The target is a minimum direct gap of 2.204 eV for SnS2 (single layer), with a tolerance of 0.006 eV, and the setting to be varied is the biaxial strain in its plane. The calculations are done with rSCAN in GPAW 26.7.0. For this question, the available settings are 0, +1.5, +3 and +4.5 %. Runs at any setting in between cannot be made.

The search begins at 0 %, where the result is 2.225 eV. With the first run at an extreme setting and its value too high, all remaining choices lay on one side. Of these, +3 % was taken next. Its result was 2.174 eV. The last two runs define a straight line that crosses the target at about +1.2 %. Of the available settings, +1.5 % is closest, and it yields 2.201 eV. This is close enough to the target to end the search, which took three runs in total.

All runs described in this section appear in the following table, listed in the sequence in which they were made.

| strain (%) | minimum direct gap (eV) |
|---|---|
| 0 | 2.225 |
| 3 | 2.174 |
| 1.5 | 2.201 |